This part of the work searches over biaxial strain in the (100) plane for ZrHfO4 (P-4m2) until its density matches 8.074 g/cm³ to within 0.030 g/cm³, using PBEsol calculations in the unnamed code. Runs are only possible at -3, -1.5, 0, +1.5 and +3 %.

We started at −3 % and got 8.690 g/cm³.
Our current value is too high, and stretching a crystal usually lowers its density. That tells us which side to search, so the next setting was −1.5 %, giving 8.533 g/cm³.
A straight line through the last two runs reaches the target at about +2.9 %. The nearest setting we can use is +3 %, which gives 8.084 g/cm³.
With that inside the tolerance, we can stop. The search used three runs altogether.